Question: which biaxial strain in the (001) plane gives In6TeSe4S (Cm) a minimum direct gap of 1.02 eV, within 0.02 eV? It is answered by runs with PBEsol+D3(BJ) in VASP. All structures come from an earlier relaxation with PBE+D3(BJ), a different method. At settings other than -3.6, -2.4, -1.2 and 0 %, no runs are possible.

To begin, 0 % is tried, giving 0.72 eV. Result of the first run: too low, at an extreme setting. That leaves the settings on one side only. Next: -2.4 %, which gives 1.02 eV. That result is close enough to the target of 1.02 eV, and the search stops after two runs.